**Biaxial strain in the plane normal to [111] as a control on the pressure of Au (fcc)**

For Au (fcc), the question is which biaxial strain in the plane normal to [111] yields a pressure of -1.6 GPa within 0.1 GPa. Calculations with LDA, carried out in the unnamed code, provide the answer. It should be kept in mind that the calculations were restricted to -2.5, -1.67, -1.25, -0.83, +0.42, +0.83, +1.25, +1.67, +2.08 and +2.5 %.

We begin at +2.5 %, where the calculation yields -2.1 GPa. The current value is too low, and the physics offers a clear guide here: stretching a crystal lowers the pressure in it. Following this, the search turns to +2.08 %, where the value is -1.9 GPa. The direction was correct, though the step was not large enough. At +1.25 %, further on, the value is -1.3 GPa. A linear estimate from the last two results places the target near +1.67 %. We therefore run at +1.67 %, the closest available setting, and obtain -1.6 GPa. The value falls within the tolerance, and the search stops here, having used four runs.

The table below lists every run described above, in the order in which it was carried out.

| strain (%) | pressure (GPa) |
|---|---|
| 2.5 | -2.1 |
| 2.08 | -1.9 |
| 1.25 | -1.3 |
| 1.67 | -1.6 |